## A target minimum direct gap among crystals that contain selenium

We have 15 crystals that contain selenium and want the one whose minimum direct gap is 1.438 eV, give or take 0.090 eV. Using HSE06 in VASP 6.6.1, we compute the minimum direct gap candidate by candidate. We start from the known mean atomic mass of each candidate:

| candidate | structure | mean atomic mass (u) |
|---|---|---|
| Mg2CdSeS2 | Cmc2_1 | 50.69 |
| Zn3CdSe4 | P-4m2 | 78.05 |
| Na3PSe4 | I-43m | 51.98 |
| Ca5TeSe4 | I4/m | 64.39 |
| Li2Se | Pn-3m | 30.95 |
| NaInCd2Se4 | I-42m | 84.81 |
| Ba5TeSe4 | I4/m | 113.01 |
| AlGaAg2Se4 | I-4 | 78.54 |
| Zn3HgSe4 | Cm | 89.08 |
| Al3CuAs2Se2 | P-4m2 | 56.53 |
| Ge2TeSe | R3m | 87.96 |
| Sr2HfSe4 | I4/mmm | 95.66 |
| Li3NbTe3Se | R3m | 71.94 |
| Na3SbSe4 | I-43m | 63.33 |
| Na2CdSnSe3S | Cm | 68.26 |

Earlier results give a guide for crystals that contain selenium: when the mean atomic mass is higher, the minimum direct gap is mostly smaller.

1. Starting with Li2Se, we get 3.679 eV.
2. Too high, so we move to a higher mean atomic mass and try Zn3HgSe4 (89.08 u), which gives 1.490 eV.

That matches 1.438 eV within the tolerance, so this crystal is our answer.